Among 12 crystals of four elements, the one with a minimum direct gap of 1.912 eV, within 0.090 eV, is sought. The minimum direct gap is calculated for one candidate at a time with PBE in GPAW 26.7.0. Structural relaxation was carried out with PBEsol before the calculations reported here. The following table gives the known mean atomic mass of each candidate.

```
candidate            mean atomic mass (u)
ScGa2InO6 (P-3m1)                      40
Ba2LiScO4 (P4/mmm)                     49
AlGaIn2Se6 (P1)                        80
Ba3HfAl2O8 (Cm)                        55
YScGaN3 (Cm)                           41
Al2Ga2Bi2Se9 (Pbam)                    88
CdBiBrO2 (P2_1/m)                      87
LuNbSi2O8 (I-4m2)                      38
HfZnCu2S4 (I-4)                        62
Be2Cd2Te3Se (C2)                       88
KSr2AsI2 (P-6m2)                       91
ZnPbSeS (R3m)                          96
```

Candidates were chosen with reference to earlier results for crystals of four elements, which show that a higher mean atomic mass mostly goes with a smaller minimum direct gap.

The calculation for AlGaIn2Se6, chosen as the first candidate, gives 0.825 eV. With the result below the target, Ba2LiScO4 is selected next for its lower mean atomic mass of 49 u. This yields 1.972 eV. This crystal is thus the one sought, and no further candidates were calculated. In total, two runs were made.